This search looks for the biaxial strain in the (0001) plane at which the volume per atom of In2SeS (P-6m2) equals 28.78 Å³, with a tolerance of 0.07 Å³. The calculations are done with PET-MAD-S 1.6+D3(BJ) in UPET 0.3.1. Results can be obtained at 0, +1, +2 and +3 %, but not at intermediate settings.

At 0 %, the starting point, the result is 27.86 Å³.

So far the result is too low. It is known that stretching a crystal usually gives it more volume. The search therefore moves to +1 %, which gives 28.24 Å³.

A straight line through the last two runs reaches the target at about +2.4 %. The nearest available setting is +2 %, which gives 28.58 Å³.

A linear estimate from the last two results puts the target near +2.6 %. The closest setting available, +3 %, gives 28.91 Å³.

No setting meets the tolerance. The target of 28.78 Å³ lies between the results for +2 % and +3 %, which are neighbouring settings, but neither result is close enough. The closer is +3 %, with 28.91 Å³. A straight line between the two results reaches the target at about +2.6 %.